We want to find, among 12 crystals of space group R3m, one with a maximum zone-centre phonon frequency without LO shift of 316.46 cm⁻¹ (within 20.00 cm⁻¹). Each candidate is calculated in turn using MACE-MPA-0 in MACE.

Here is the volume per atom for each candidate, taken from earlier calculations:

```
candidate    volume per atom (Å³)
CdSnTeS                     27.11
BeHgS2                      20.20
TaNi3CuW                    12.69
Al4InSb4As                  29.63
HfTi4Al2N7                   9.67
Ta2Co7Mo4                   12.96
Zn7Se3S4                    21.69
ScAgPBr                     24.80
LaTlSeS                     31.47
Si9C5                       12.36
Zn6CdTe5Se2                 28.97
ZrTi2NbN4                   10.57
```

To choose the next candidate, it helps that for crystals of space group R3m a larger volume per atom has mostly gone with a lower maximum zone-centre phonon frequency without LO shift in earlier results.

First up is BeHgS2, and its maximum zone-centre phonon frequency without LO shift is 558.50 cm⁻¹. Since the result is too high, I moved to a crystal with a larger volume per atom, namely Al4InSb4As (29.63 Å³), which gives 312.10 cm⁻¹. So Al4InSb4As is the answer, with 312.10 cm⁻¹. In total this needed two runs.